For BaZrO3 (cubic perovskite), we look for the share of Ba replaced by Sr at which the density comes to 5.89 g/cm³, allowing 0.04 g/cm³ either way. We use PBE in the unnamed plane-wave code for each calculation. The available settings are 0, 25, 50, 75 and 100 %, and runs can only be done at these values.

The calculation at 100 % comes first and gives 5.19 g/cm³. Here is what we know so far: the first run used the end of the range, and its value is too low. The remaining settings all lie on one side of it. Trying 50 % next, we get 5.64 g/cm³. A straight line through the last two runs reaches the target at about 22 %. The nearest setting available is 25 %, and it gives 5.86 g/cm³. That is close enough to the target of 5.89 g/cm³, so the search stops here after three runs.